### The minimum direct gap of LaAlO3 (R-3c) as a function of pressure

Calculations with WC in PySCF serve to find the pressure that brings the minimum direct gap of LaAlO3 (R-3c) to 3.81 eV, to within 0.01 eV. The calculations rest on structures relaxed earlier with PBEsol. Calculations are available only at 0, 2, 4 and 8 GPa, so the answer must be chosen from these settings.

Starting at 0 GPa gives 3.92 eV. A value above the target at the extreme first setting leaves only the settings on one side. Of these, 4 GPa comes next and yields 3.87 eV.

A straight line through the two latest results gives about 8.8 GPa for the target. The nearest available setting, 8 GPa, yields 3.81 eV. The result is within the tolerance, which ends the search after three runs.

A complete list of the runs, in the order they were made, appears in the table below.

\begin{tabular}{lr}
\hline
pressure (GPa) & minimum direct gap (eV) \\
\hline
0 & 3.92 \\
4 & 3.87 \\
8 & 3.81 \\
\hline
\end{tabular}